This search looks among 8 selenium-doped crystals that contain phosphorus for a change in volume per atom of 0.8 %, within 0.2 %, calculating one candidate at a time with r2SCAN+D3(BJ)-ATM in the unnamed plane-wave code. Values of the distance to the site's neighbours from earlier calculations are collected below for all candidates.

```
candidate  crystal structure                      defect  mean distance to neighbours (Å)
Cu2AgPS4              Pmn2_1  Se-doped, cell of 32 atoms                             2.41
Cu3PS4                Pmn2_1  Se-doped, cell of 32 atoms                             2.35
Na3InP2O8               C2/m  Se-doped, cell of 42 atoms                             2.17
Al2InAsP2               P3m1  Se-doped, cell of 54 atoms                             2.60
Al4SbAsP2                R3m  Se-doped, cell of 32 atoms                             2.54
Ga5As4P                   Cm  Se-doped, cell of 50 atoms                             2.55
Mg2PN3                Cmc2_1  Se-doped, cell of 36 atoms                             2.22
Al2GaAs2P                 Cm  Se-doped, cell of 36 atoms                             2.53
```

For selenium-doped crystals that contain phosphorus, earlier results indicate that the change in volume per atom is mostly smaller where the distance to the site's neighbours is larger, which informs the choice of candidate.

First, Se-doped Mg2PN3 is calculated, giving 7.0 %. Too high. Next comes Se-doped Al2InAsP2, whose distance to the site's neighbours is larger at 2.60 Å, and it gives 0.0 %. The last two results, joined by a straight line, suggest a distance to the site's neighbours near 2.56 Å. Next is Se-doped Ga5As4P (2.55 Å), the closest remaining, with 1.1 %. Across three runs, the search did not find the wanted crystal. Going by the results and the guiding rule, its distance to the site's neighbours ought to be between 2.55 Å and 2.60 Å. None of the untried candidates is in that range. The closest result came from Se-doped Ga5As4P, at 1.1 %.